## Which of the crystals that contain gallium has the wanted Debye temperature?

We look for a Debye temperature of 252.2 K, to within 20.0 K, among 12 crystals that contain gallium, calculating the candidates one by one with PET-OMAD-S+D3(BJ) in UPET 0.3.1.

For each candidate, the mean nearest-neighbour distance is available from previous calculations and is listed below.

| candidate | mean nearest-neighbour distance (Å) |
|---|---|
| Al4GaP5 (Cm) | 2.3441 |
| ScAl2GaN4 (R-3m) | 2.0651 |
| Ga4In4As3P5 (Amm2) | 2.4127 |
| AlGa5N6 (Cm) | 1.9171 |
| Ga4As3P (Amm2) | 2.3800 |
| ScGa2In3N6 (C2/m) | 2.1718 |
| GaBiSeO6 (P312) | 1.8888 |
| GaInAs2 (Pmn2_1) | 2.4684 |
| GaInP2 (P-4m2) | 2.3937 |
| GaAg2BTeSe3 (P1) | 2.2536 |
| GaIn2AsN2 (Imm2) | 2.0932 |
| GaAlN2 (R-3m) | 2.0415 |

Within crystals that contain gallium, earlier results show the mean nearest-neighbour distances and Debye temperatures mostly moving in opposite directions, with a larger mean nearest-neighbour distance usually meaning a lower Debye temperature. This is what guides our choice.

We start with ScAl2GaN4, which gives 916.6 K. The value is too high. Ga4In4As3P5 has a larger mean nearest-neighbour distance, namely 2.4127 Å, so it comes next, giving 300.9 K. Drawing a straight line through the last two points, we expect the target at a mean nearest-neighbour distance of roughly 2.4402 Å. GaInAs2, with 2.4684 Å, is nearest among those left. Its result is 259.8 K. Its value matches the target of 252.2 K within the tolerance, so this is the crystal the search was meant to find.